Which of 11 single layers has an electron affinity of 4.4 eV, within 0.1 eV? I calculated the electron affinity for one candidate at a time, using vdW-DF-cx in VASP 6.6.1. The geometries come from a prior relaxation with PBE+D3(BJ).

Earlier calculations already give the band gap of every candidate. They are listed below.

```json
[
  {"candidate": "SnO", "band gap (eV)": 2.97},
  {"candidate": "HfTiN2Cl2", "band gap (eV)": 1.11},
  {"candidate": "ZrHf2Se6", "band gap (eV)": 0.43},
  {"candidate": "WMoSe4", "band gap (eV)": 1.52},
  {"candidate": "ZrHf2S6", "band gap (eV)": 1.12},
  {"candidate": "AuBr", "band gap (eV)": 1.85},
  {"candidate": "Bi2Te3", "band gap (eV)": 1.04},
  {"candidate": "PtSe2", "band gap (eV)": 1.31},
  {"candidate": "WSe2", "band gap (eV)": 1.64},
  {"candidate": "In2S3", "band gap (eV)": 1.03},
  {"candidate": "GaS", "band gap (eV)": 2.55}
]
```

Earlier results for single layers point to a rule that holds for most of them: a larger band gap goes with a smaller electron affinity. The candidates were picked on that basis.

For GaS, the first candidate, the result is 3.8 eV.

Too low. I moved to a smaller band gap with AuBr (1.85 eV), which gives 3.6 eV.

Against the rule of thumb, AuBr moved the value away from the target. The band gap evidently does not decide alone. I continued from there. Since the value is too low, the next choice is PtSe2, whose band gap is smaller at 1.31 eV. The result is 4.4 eV.

This is the crystal in question. The search is finished after three runs.